At which share of Sb replaced by As does the mean nearest-neighbour distance of AlGa2Sb3 (Cm) reach 2.45 Å, within 0.01 Å? PBEsol calculations in VASP answer this. The accessible settings are limited to 0, 33.3, 66.7, 83.3 and 100 %.

The search starts at 33.3 %, which gives 2.54 Å.

The value lies above the target. With one point the direction is unknown, so a second run follows at 83.3 %, giving 2.47 Å.

A straight line through the last two runs reaches the target at about 98 %. The nearest available setting, 100 %, gives 2.45 Å.

This is within the tolerance, so the search ends.

Each run mentioned above appears in the table below, earliest first.

```
share replaced (%)	mean nearest-neighbour distance (Å)
33.3	2.54
83.3	2.47
100	2.45
```